Using PBEsol in VASP, the formation energy was calculated for one candidate at a time, to find which of 12 crystals of four elements reaches -1.176 eV/atom, within 0.080 eV/atom.

Earlier calculations give the following values of mean nearest-neighbour distance for the candidates.

| candidate | structure | mean nearest-neighbour distance (Å) |
|---|---|---|
| Cs2AgAsCl6 | P4/mmm | 2.7096 |
| AlGaIn6Se8 | P-42m | 2.6627 |
| Pb4TeSeS2 | Cmmm | 3.0183 |
| Li2NbCuO4 | P-6m2 | 1.9576 |
| BeCd4Te3Se2 | Imm2 | 2.6282 |
| LiZr2BiO6 | C2/m | 2.0037 |
| Rb2VAsP | Immm | 2.7471 |
| Ti2Pt2SiGe | Pmn2_1 | 2.4860 |
| TiAl2Co2Ni | P-4m2 | 2.3324 |
| FeNiBi2O6 | R3 | 2.0048 |
| Y2AlBN4 | Pm | 1.8543 |
| Mn2Au2SbAs | P4mm | 2.6479 |

The choice is guided by earlier results for crystals of four elements. In these, crystals with a larger mean nearest-neighbour distance mostly also have a higher formation energy.

A first calculation for TiAl2Co2Ni yields a formation energy of 0.119 eV/atom. Since the value is too high, the next candidate should have a smaller mean nearest-neighbour distance. That is Y2AlBN4, at 1.8543 Å, and it yields -1.258 eV/atom. A straight-line estimate through the last two results lands at a mean nearest-neighbour distance of about 1.8828 Å. Since Li2NbCuO4, at 1.9576 Å, is closest among the rest, it was run next and gave -1.776 eV/atom. Contrary to the rule of thumb, Li2NbCuO4 took the value further from the target. The mean nearest-neighbour distance is evidently not the only factor, so the search carries on. Since the value is too low, the next candidate should have a larger mean nearest-neighbour distance. That is FeNiBi2O6, at 2.0048 Å, and it yields -1.181 eV/atom. So this is the crystal we were after, and no further candidates need checking.